In search of the right biaxial strain in the (0001) plane: the density of MgTiBi2O6 (R-3)

At which biaxial strain in the (0001) plane does the density of MgTiBi2O6 (R-3) reach 7.95 g/cm³, within 0.01 g/cm³? Calculations with PBEsol in VASP are used to answer this question. Within this study, a crystal can be computed at 0, +0.5, +1 and +1.5 % only.

An initial run is made at +0.5 %, and it gives 7.90 g/cm³. It is well established that stretching a crystal usually lowers its density. As the current result was too low, the setting 0 % was the sensible next choice, and it returned 7.97 g/cm³. The search ended without a match. The target of 7.95 g/cm³ falls between the results for the adjacent settings 0 % and +0.5 %, but both miss it by more than the tolerance allows. The nearest result came from 0 %, with 7.97 g/cm³. Interpolating linearly between the two suggests the target would be reached at about +0.14 %.